To determine the biaxial strain in the (0001) plane at which Si3Ge2Sn (P3m1) attains a maximum zone-centre phonon frequency without LO shift of 433.6 cm⁻¹, within 2.0 cm⁻¹, a series of PET-OMat-S calculations was carried out in UPET. Only the settings 0, +1.2, +2.4 and +3.6 % can be examined, as the runs are restricted to these values.

The first calculation, at +1.2 %, gives 419.1 cm⁻¹. Since the value falls short of the target and one run gives no indication of direction, the next calculation is placed at +3.6 %, yielding 389.6 cm⁻¹. Drawing a straight line through the last two points suggests a setting of about 0.0 %. The calculation at 0 %, the nearest possible value, gives 433.4 cm⁻¹. That result falls within the tolerance, which brought the search to an end.